Sought: the biaxial strain in the (0001) plane at which Al2GaInSb4 (P3m1) has a maximum zone-centre phonon frequency without LO shift of 326.7 cm⁻¹, within 0.9 cm⁻¹. Calculations with PBEsol in GPAW. Runs are possible only at -3, -2, -1 and 0 %.

First run at 0 % gives 317.1 cm⁻¹. Since the first run, at an extreme setting, fell short, the remaining candidates all lie on one side. -1 % gives 320.9 cm⁻¹. The step helped but not enough. Continuing to -3 % gives 329.1 cm⁻¹. A straight line through the last two runs reaches the target at about -2.4 %. The nearest available setting, -2 %, gives 324.8 cm⁻¹. Neither -3 % nor -2 %, the two settings whose results enclose 326.7 cm⁻¹, is within tolerance. -2 % is closer, giving 324.8 cm⁻¹. A straight line between them places the target at approximately -2.4 %.